## Target density of CsPbI3 (cubic perovskite) by varying the pressure

We searched for the pressure that brings the density of CsPbI3 (cubic perovskite) to 5.683 g/cm³ within 0.040 g/cm³, using PBEsol in ABINIT. The possible settings are 0, 1, 2 and 4 GPa, and no others.

The run at 0 GPa comes first and gives 4.870 g/cm³. So far the result is too low, and pressure raises the density. The search therefore moves to 1 GPa, with 5.122 g/cm³. A linear estimate from the last two runs puts the target at about 3.2 GPa, so we run the closest setting, 4 GPa, and get 5.697 g/cm³. This lies close enough to the target of 5.683 g/cm³, and the search is complete after three runs.